**Reaching a set volume per atom in Hf2V2Si3Ge (Pm) by adjusting the biaxial strain in the (001) plane**

At which biaxial strain in the (001) plane does the volume per atom of Hf2V2Si3Ge (Pm) come to 15.748 Å³, within 0.020 Å³? Calculations with r2SCAN in VASP 6.6.1 answer this. Results are available for 0, +0.8, +1.6 and +2.4 %, and nowhere in between.

The first run, at +0.8 %, gives 15.498 Å³. It is known that stretching a crystal usually gives it more volume. With the current value too low, the next setting is +1.6 %, and it gives 15.619 Å³. The last two runs, joined by a straight line, point to about +2.45 %. The nearest setting available is +2.4 %, and it gives 15.740 Å³. This is within the tolerance, so the search ends here.